We search 12 crystals of space group C2 for one with a minimum direct gap of 6.34 eV (to within 0.10 eV), calculating candidates one by one with AM05 in Quantum ESPRESSO. We used structures previously relaxed at the PBEsol level. The mean atomic mass is already known for each candidate and is listed below.

```
candidate  mean atomic mass (u)
TiSi2O6                    22.2
Si2CO6                     18.2
Si2SnO6                    30.1
Sn2CO6                     38.4
GePb2O6                    64.8
Si3GeO8                    23.7
Zr2HfO6                    50.8
Si2GeO6                    25.0
Ti2GeO6                    29.4
GeC3O8                     19.7
LiV2BiO7                   39.1
Hf2GeO6                    58.4
```

We are guided by a trend from earlier results for crystals of space group C2: a higher mean atomic mass mostly comes with a smaller minimum direct gap.

We start with TiSi2O6, which gives 4.39 eV.

Since the value falls short, we try Si2CO6, whose mean atomic mass is lower at 18.2 u. It gives 6.39 eV.

This is the crystal we were after, which completes the search.